We search among 10 crystals that contain chromium for one with a minimum direct gap of 2.447 eV within 0.050 eV, computing one candidate at a time with PBEsol in Quantum ESPRESSO 7.5.

Before the search starts, we list the volume per atom of each candidate from earlier calculations.

| candidate | structure | volume per atom (Å³) |
|---|---|---|
| MgCrO4 | Cmcm | 12.10 |
| SrCrO4 | I4_1/amd | 15.24 |
| LiCr4BiO8 | I-4m2 | 11.08 |
| CrIn6O12 | R-3 | 11.94 |
| LiCr4SbO8 | I-4m2 | 10.83 |
| CaCrO4 | I4_1/amd | 13.50 |
| MgCr2O4 | I4_1/amd | 10.18 |
| CrMoO6 | Amm2 | 13.75 |
| MgCrO4 | I4_1/amd | 11.23 |
| K3NaCr2O8 | P-3m1 | 15.61 |

The choice follows a trend seen in earlier results for crystals that contain chromium. Those with a larger volume per atom mostly also have a larger minimum direct gap.

We begin with MgCr2O4 and find 1.326 eV. Too low. Next comes CrMoO6, with a larger volume per atom of 13.75 Å³. We obtain 2.062 eV. To raise the result, we pick SrCrO4, whose volume per atom is larger at 15.24 Å³. The calculation gives 2.423 eV. That is within the tolerance, so the search has found its crystal.